The question here is which of 9 elemental crystals has a degree of spin polarisation near the Fermi level of 66.4 %, within 0.3 %. We calculate the degree of spin polarisation near the Fermi level for one candidate at a time, using SCAN in VASP. The table below gives the volume per atom for each candidate, taken from earlier calculations.

| candidate | volume per atom (Å³) |
|---|---|
| Mn (bcc) | 10.527 |
| Fe (fcc) | 9.838 |
| Fe (bcc) | 11.490 |
| Co (fcc) | 10.711 |
| Ni (bcc) | 10.441 |
| Ni (hcp) | 10.396 |
| Co (bcc) | 10.925 |
| Ni (fcc) | 10.334 |
| Co (hcp) | 10.442 |

In elemental crystals, as earlier results show, the degree of spin polarisation near the Fermi level mostly decreases as the volume per atom becomes larger. This served as our guide in the search.

Our first candidate, Co (bcc), gives a degree of spin polarisation near the Fermi level of 68.9 %. Since the value is too high, the next choice is Fe (bcc), with a larger volume per atom of 11.490 Å³. Its result is 66.4 %. This crystal is the one the search was after. Finding it took two runs in total.